We are looking for a crystal among 14 crystals that contain zirconium whose volume per atom is 14.1 Å³ to within 0.5 Å³. The volume per atom is calculated for one candidate after another, using LDA in SIESTA. The table below gives the known mean atomic mass of each candidate.

| candidate | mean atomic mass (u) |
|---|---|
| Zr2VN3 (P-6m2) | 45.9 |
| ZrTi2N3 (C2/c) | 38.2 |
| LiZr2BiS6 (Pmm2) | 59.1 |
| ZrWC2 (R-3m) | 74.8 |
| Zr2HfTiO8 (Pm) | 44.7 |
| ZrRh3 (Cu3Au type) | 100.0 |
| Zr3Au (Pm-3n) | 117.7 |
| ZrCl (R-3m) | 63.3 |
| ZrSi2SnSO7 (Cm) | 34.2 |
| Zr2Se3S (Cm) | 75.2 |
| ZrH2 (I4/mmm) | 31.1 |
| Zr2Si3GeN8 (C2/m) | 32.2 |
| BaZr2PbO6 (P4/mmm) | 62.3 |
| ZrSiGe2O8 (Cmm2) | 32.7 |

Among crystals that contain zirconium, earlier results show that the volume per atom is mostly larger when the mean atomic mass is higher. This guided which candidate we tried.

The calculation for Zr3Au, the first candidate, gives 19.8 Å³. That is too high. The next candidate should have a lower mean atomic mass, so we choose ZrRh3, with 100.0 u, and obtain 14.7 Å³. That lies above the target, so we move to Zr2Se3S, which has a lower mean atomic mass of 75.2 u. The calculation gives 22.8 Å³. With Zr2Se3S, the value went the wrong way, contrary to what the rule of thumb suggests. Evidently the mean atomic mass alone does not decide the outcome. We carry on. Since we are above the target, we look for a lower mean atomic mass. For ZrSiGe2O8 it is 32.7 u, and the result is 9.8 Å³. The last two results define a straight line, which meets the target at a mean atomic mass of about 46.8 u. Of the remaining candidates, Zr2VN3 with 45.9 u is nearest to this, and it gives 10.7 Å³. Since we are below the target, we look for a higher mean atomic mass. For BaZr2PbO6 it is 62.3 u, and the result is 14.2 Å³. This is the crystal we were looking for, so the search ends here after six runs.